Which of 9 crystals of space group I4/mcm that contain fluorine has a band gap of 4.2 eV, within 0.3 eV? The band gap is calculated with r2SCAN in VASP, one candidate at a time.

Earlier calculations give the mean nearest-neighbour distance of each candidate, as listed below.

```
candidate  mean nearest-neighbour distance (Å)
RbAgF3                                    2.32
KClF4                                     1.96
K3SeO4F                                   2.12
CsHF2                                     1.63
Na3SeO4F                                  1.99
KHF2                                      1.54
Tl3SeO4F                                  2.16
CsAgF3                                    2.32
KBrF4                                     2.05
```

Among crystals of space group I4/mcm that contain fluorine, a larger mean nearest-neighbour distance mostly goes with a smaller band gap, according to earlier results. The choice of candidate follows this.

The search starts with KHF2, which gives 8.0 eV. The result is too high. Next is KClF4, whose mean nearest-neighbour distance is larger at 1.96 Å, and it gives 4.0 eV. This crystal meets the target within the tolerance, which ends the search.